Matching a chosen substitution energy within cadmium-doped crystals

Which of these 14 cadmium-doped crystals comes to a substitution energy of 1.0 eV within 0.2 eV? Candidates are taken one at a time, with MACE-MPA-0 calculations in MACE. Values of distance to the site's neighbours already calculated for the candidates:

```
candidate  crystal structure                             defect  mean distance to neighbours (Å)
AlCuTeS           I2_12_12_1         Cd-doped, cell of 32 atoms                           2.6788
GaIn3SbP3                R3m         Cd-doped, cell of 32 atoms                           2.6559
BiSb3Se6                   –  Cd-doped, sheet, cell of 20 atoms                           2.8981
Ag                       fcc         Cd-doped, cell of 27 atoms                           2.9606
SiC                   P6_3mc         Cd-doped, cell of 32 atoms                           2.1423
Al3GaO6                  R-3         Cd-doped, cell of 40 atoms                           2.1975
ScIn3O6                   R3         Cd-doped, cell of 40 atoms                           2.3326
In2AsN                   R3m         Cd-doped, cell of 28 atoms                           2.4355
Li7Sn2                  Cmmm         Cd-doped, cell of 36 atoms                           3.0809
Nb3Bi                  Pm-3n         Cd-doped, cell of 32 atoms                           2.9926
InIr3             Cu3Au type         Cd-doped, cell of 32 atoms                           2.8002
AlGaFeCo                P4mm         Cd-doped, cell of 32 atoms                           2.6084
AlGa                    Aem2         Cd-doped, cell of 32 atoms                           2.8348
AlGaIn2O6              P-6m2         Cd-doped, cell of 40 atoms                           2.1836
```

Earlier results for cadmium-doped crystals show that those with a larger distance to the site's neighbours mostly have a lower substitution energy, which guides the choice here.

Starting with Cd-doped Al3GaO6: 3.6 eV. Above target, hence a candidate with a larger distance to the site's neighbours: Cd-doped AlGaFeCo, with 2.6084 Å, giving 1.9 eV. By a linear estimate the target sits at a distance to the site's neighbours of about 2.8259 Å, so the next candidate is Cd-doped AlGa, with 2.8348 Å, the nearest of those left. Result: 0.4 eV. On a straight line through the last two results, the target would lie at a distance to the site's neighbours of roughly 2.7442 Å. Among the remaining candidates Cd-doped InIr3 comes closest, with 2.8002 Å. It gives 0.9 eV. That is the one. Four runs in all.